The minimum direct gap of MoS2 (R3m) is to reach 2.36 eV, within 0.02 eV, by a suitable choice of biaxial strain in the (0001) plane. Calculations with non-SCC DFTB+LJ in DFTB+ 25.1 find it. A separate method, PBE+D3(BJ), was used to relax the structures first. Only the settings -3, -2, -1 and 0 % can be used for runs.

We begin at 0 % and obtain 2.19 eV. An end setting was used first and its value is too low. Only one side is left to search, and −1 % comes next, with 2.35 eV. This is within the tolerance, and the search stops here, after two runs.